Adjustment of biaxial strain in the (100) plane to reach the required minimum optical phonon frequency of V2ZnO6 (C2)

The task is to determine the biaxial strain in the (100) plane that brings the minimum optical phonon frequency of V2ZnO6 (C2) to 59.8 cm⁻¹ within 0.5 cm⁻¹. All runs use PBEsol in the unnamed plane-wave code. Calculations can be carried out for -1.5, -0.75, 0, +0.75 and +1.5 % only, and at no other setting.

The search starts at +1.5 %, which gives 60.9 cm⁻¹. First run at an extreme setting: value too high. Remaining settings are all on one side. Next run: 0 %, result 54.5 cm⁻¹. The target lies between the results at 0 % and +1.5 %, so the next run is at +0.75 %, between the two. It gives 59.6 cm⁻¹. This is within tolerance of the target, and the search ends. Interpolation between the runs puts exactly 59.8 cm⁻¹ at about +0.865 %.